## Screening crystals of space group Cm that contain arsenic by bulk modulus

Which of 14 crystals of space group Cm that contain arsenic has a bulk modulus of 115.8 GPa, within 5.0 GPa? We calculate the bulk modulus candidate by candidate with MACE-MPA-0 in MACE 0.3.16.

For each candidate, the mean nearest-neighbour distance is known from earlier calculations. The table lists these values.

```
candidate      mean nearest-neighbour distance (Å)
In3SbAs2                                    2.7103
B3AsP2                                      1.9929
Al4GaIn2As6P                                2.4710
Al5As4P                                     2.4383
In5As4P                                     2.6400
GaIn5As5N                                   2.4577
AlGa3SbAs3                                  2.5036
TaNb2AsP2                                   2.5289
AlGa4As5                                    2.4794
In3AsPN                                     2.3678
Ga5As4P                                     2.4441
Ga12BiSb4AsP6                               2.4533
Cs4Si2As3P                                  2.8253
B6Sb5As                                     2.2273
```

Among crystals of space group Cm that contain arsenic, a larger mean nearest-neighbour distance has mostly gone together with a lower bulk modulus in earlier results, and the search makes use of this.

We start with Al5As4P. The calculation gives 86.9 GPa.

This is too low, so we take a crystal with a smaller mean nearest-neighbour distance next: In3AsPN, whose mean nearest-neighbour distance is 2.3678 Å. It gives 69.9 GPa.

With In3AsPN we move away from the target despite its mean nearest-neighbour distance. We keep searching. To raise the result, we pick B6Sb5As, whose mean nearest-neighbour distance is smaller at 2.2273 Å. The calculation gives 118.2 GPa.

This crystal is the one the search looks for, and the search ends after three runs.